### Finding the right biaxial strain in the (010) plane for a chosen volume per atom in MgZn2CdO4 (Pm)

For MgZn2CdO4 (Pm), the aim is a volume per atom of 13.64 Å³, within 0.02 Å³. The question is what biaxial strain in the (010) plane gets there, and MACE-MPA-0 calculations in MACE answer it. The search is confined to -1, 0, +1 and +2 %, as these are the only settings at which runs can be made.

The first run, at 0 %, gives 13.38 Å³.

It is well established that stretching a crystal usually gives it more volume. Given that the current value is too low, +2 % is the natural next choice, and it yields 13.65 Å³. Close enough: the search is complete.